The goal is a Fermi velocity of 10.227 ×10⁵ m/s, within 0.010 ×10⁵ m/s, for ZnAlCd (P4mm), and the setting we vary is the strain along [110] under uniaxial stress. All runs use PBE+D3(BJ) in VASP. The settings open to us are -3, -2, -1 and 0 %, and no runs are possible in between.

A first run at -2 % comes out at 10.335 ×10⁵ m/s. The value is too high, and one run cannot show which direction helps, so we add a run at -1 %, giving 10.377 ×10⁵ m/s. Since the last step took us further from the target, the next run is at -3 %, on the opposite side, and gives 10.226 ×10⁵ m/s. That is close enough to the target of 10.227 ×10⁵ m/s, and no further runs are needed.

For reference, all of these runs are collected here in the order in which they were made.

\begin{tabular}{lr}
\hline
strain (\%) & mean Fermi velocity (×10⁵ m/s) \\
\hline
-2 & 10.335 \\
-1 & 10.377 \\
-3 & 10.226 \\
\hline
\end{tabular}